Calculations with SevenNet-0 in SevenNet 0.13.0 are used to identify the biaxial strain in the (010) plane that brings the volume per atom of CoNiSiGe (P2_1) to 11.68 Å³, within 0.01 Å³. Only the settings -1.5, -1, -0.5 and 0 % are accessible to calculation.

An initial calculation at −1 % yields 11.72 Å³. It is known that stretching a crystal usually gives it more volume. As the value at this stage is too high, the search proceeds to −1.5 %, which gives 11.69 Å³. This result meets the target of 11.68 Å³: at −1.5 %, the value is 11.69 Å³. The search required two runs in total.